Finding the biaxial strain in the (010) plane that gives HfSnO4 (Cmmm) a chosen band gap

Runs with PBEsol in VASP are used to find the biaxial strain in the (010) plane that brings the band gap of HfSnO4 (Cmmm) to 2.011 eV, within 0.020 eV. The choice is limited to -0.8, 0, +0.8 and +1.6 %, since runs are possible only there.

A first run at 0 % yields 2.291 eV. This is too high, and one run does not show which way to go, so a second run follows at +0.8 %. It gives 2.149 eV. The last two runs, joined by a straight line, point to about +1.58 %. At +1.6 %, the nearest available setting, the value is 2.002 eV. This meets the target of 2.011 eV within the tolerance after three runs.